Identifying one of the nitrogen-doped crystals that contain oxygen with a specified substitution energy

This entry records a search among 11 nitrogen-doped crystals that contain oxygen for one with a substitution energy of 5.419 eV, to within 0.080 eV. Candidates are calculated one after another using PBEsol in Quantum ESPRESSO 7.5.

For each candidate, the change in volume per atom is available from earlier work and is summarised here.

```
candidate  crystal structure                                                               defect  change in volume (%)
ScTaO4                 I-4m2                                            N-doped, cell of 30 atoms                  0.53
PbTiO3                  Pmm2  N-doped, +0.75% biaxial strain in the (100) plane, cell of 30 atoms                  0.51
LiInO                 P4/mmm                                            N-doped, cell of 24 atoms                  0.87
Ta2O5                   C2/m                                            N-doped, cell of 28 atoms                  0.84
Na2Mn3O7                 P-1                                            N-doped, cell of 24 atoms                 -0.14
TiO2                      C2                                            N-doped, cell of 24 atoms                  1.61
Al6O                    R-3m                                            N-doped, cell of 28 atoms                  0.49
GeO2                P4_2/mnm                                            N-doped, cell of 24 atoms                  0.91
Na3SbO3                I-43m                                            N-doped, cell of 28 atoms                  1.42
Ca3PbO                 Pm-3m                                            N-doped, cell of 35 atoms                  0.49
HfO2                  P2_1/c                                            N-doped, cell of 24 atoms                  0.65
```

Earlier results for nitrogen-doped crystals that contain oxygen show that those with a larger change in volume per atom mostly have a higher substitution energy. This trend guides the choice of candidates here. The search began with N-doped Na2Mn3O7. Its substitution energy came out as 3.581 eV. The result falls short of the target. The next candidate is therefore N-doped LiInO, whose change in volume per atom is larger at 0.87 %. Its result was 4.250 eV. The value lies below the target. The next calculation was for N-doped TiO2, which has a larger change in volume per atom (1.61 %), and the result was 5.431 eV. The result matches the target of 5.419 eV, so this is the crystal that was looked for. The search took three runs.